Sought here is the pressure at which AlB5N6 (Amm2) attains a density of 2.613 g/cm³, within 0.010 g/cm³, as calculated with rev-vdW-DF2 in VASP. Only the following settings are available for the runs: 0, 1.5, 3, 4.5 and 6 GPa.

At 0 GPa, the first run gives 2.325 g/cm³.
It is known that pressure raises the density. As the current value is too low, the next setting is 3 GPa, and it gives 2.493 g/cm³.
From a linear estimate through the last two runs, the target lies at about 5.1 GPa. The closest setting, 4.5 GPa, gives 2.554 g/cm³.
The last two runs, joined by a straight line, point to about 6.0 GPa. Taking the nearest setting, 6 GPa, gives 2.607 g/cm³.
Since the result falls within the tolerance of the target, the search ends.